This section searches 14 crystals of space group Pmm2 that contain carbon for a density of 11.962 g/cm³, with a tolerance of 0.400 g/cm³. Each candidate is calculated in turn with PBEsol using VASP 6.6.1.

For all candidates, the mean atomic mass is already available, as listed below.

| candidate | mean atomic mass (u) |
|---|---|
| MgInB2C2 | 31 |
| MgZnP2C2 | 29 |
| TaGeSnC | 96 |
| TaNbW2C2N2 | 87 |
| NbW2MoC4 | 76 |
| SiGeSnPb2C3 | 84 |
| TiTaC2 | 63 |
| HfSiC2 | 58 |
| NbWSiC | 79 |
| NbGeSnC | 74 |
| SiC | 20 |
| NbMoSiC | 57 |
| SiGe2C | 46 |
| NbCrSiC | 46 |

Within crystals of space group Pmm2 that contain carbon, earlier results link a higher mean atomic mass to a higher density in most cases. The candidates are chosen accordingly. Starting with NbCrSiC, the density is found to be 6.388 g/cm³. The result lies below the target. The search therefore moves to TaNbW2C2N2, whose mean atomic mass is higher at 87 u, and obtains 13.720 g/cm³. A straight line through the last two results places the target at a mean atomic mass of about 77 u. Of the remaining candidates, NbW2MoC4 comes closest with 76 u, and it gives 11.933 g/cm³. This crystal matches the target 11.962 g/cm³, so the search stops here after three runs.